**Screening films that contain silicon for a wanted work function**

This search covers 9 films that contain silicon and looks for a work function of 5.2 eV within 0.1 eV, using LDA as implemented in VASP for one candidate after another. For each candidate, the mean nearest-neighbour distance is known from earlier calculations and is given in the following table.

```
candidate        crystal structure                    film  mean nearest-neighbour distance (Å)
Ni2SiGe(010)                Pmc2_1                   5.6 Å                               2.2397
SrCuAgSi(11-20)                R3m                   8.4 Å                               2.5653
NiPdSiGe(010)               Pmc2_1                  17.7 Å                               2.3319
TiSiGe(010)                   Fdd2                   6.4 Å                               2.5720
Pt2IrRuSi4(100)                  –  7 Å, Ru at the surface                               2.3310
PdPtSi2(100)                Pmn2_1                   5.3 Å                               2.3695
TiSi2(100)                    Fddd                   4.7 Å                               2.4363
PtSi(010)                     Pnma                   3.6 Å                               2.4186
CoNiSi2(010)                Pmn2_1                   5.1 Å                               2.2389
```

Earlier results tell us that for films that contain silicon, the work function is mostly smaller when the mean nearest-neighbour distance is larger. That guides the choice here.

We start with Pt2IrRuSi4(100), which gives 5.0 eV. To bring the value up we choose a smaller mean nearest-neighbour distance: Ni2SiGe(010) has 2.2397 Å and gives 4.7 eV. With Ni2SiGe(010) we went further from the target instead of closer. The mean nearest-neighbour distance clearly does not decide everything, but we continue. Since we fell short, we look for a smaller mean nearest-neighbour distance. CoNiSi2(010), at 2.2389 Å, gives 5.1 eV. This is within the tolerance, so the search ends with this crystal after three runs.